The aim is to find the strain along [110] under uniaxial stress at which PbTe (rock salt) attains a density of 7.91 g/cm³ (tolerance 0.01 g/cm³). Calculations with PET-MAD-S 1.6 in UPET are used to answer this. Calculations are available only at the following settings: 0, +1.5, +3 and +4.5 %.

Starting at +4.5 %, the value obtained is 7.81 g/cm³. At this stage the result is too low. It is known that stretching a crystal usually lowers its density. The search therefore moves to +3 %, where the value is 7.84 g/cm³. The straight line through the previous two results meets the target at about -0.5 %. Taking the nearest available setting, 0 %, the value obtained is 7.91 g/cm³. With this result inside the tolerance, the search stops.